## Finding the strain along [100] under uniaxial stress that sets the volume per atom of GaIn7Te4Se4 (Pm)

This search looks for the strain along [100] under uniaxial stress at which GaIn7Te4Se4 (Pm) has a volume per atom of 32.24 Å³, within 0.03 Å³. Each run uses MACE-MPA-0+D3(BJ) in MACE. Runs are available only at -2, -1, 0, +1 and +2 %.

The first setting is 0 %. It gives 31.98 Å³. So far the result is too low. Because stretching a crystal usually gives it more volume, the search moved to +1 %. That run gave 32.12 Å³. A straight line through the last two runs reaches the target at about +1.9 %. The nearest available setting is +2 %. It gives 32.25 Å³. This is within the tolerance of the target, so the search stops.